At which pressure does the static permittivity of NbNO (I4_1md) reach 54, within 2? I answer this with PBE calculations in VASP. Runs are available at 0, 4, 8 and 16 GPa and at no other settings.

At 0 GPa, the result is 87. My first run used the setting at one end of the range, and its result came out too high. That leaves only settings on one side, so I ran 8 GPa next, which gives 59.

The last step went the right way but not far enough, so I go on to 16 GPa. It gives 53. This meets the target within the tolerance, which ends the search after three runs.